Tuning the lattice parameter b of Si3Ge (C2/m) through the pressure

To find where the lattice parameter b of Si3Ge (C2/m) equals 3.876 Å within 0.003 Å, we vary the pressure and calculate each setting with PBEsol in GPAW. We compute this quantity only at 0, 1, 2, 3 and 4 GPa.

The first run, at 0 GPa, gives 3.891 Å. The value so far is too high. Since pressure usually shortens the lattice parameters, the next run uses 1 GPa, which gives 3.877 Å. This run satisfies the tolerance and completes the search.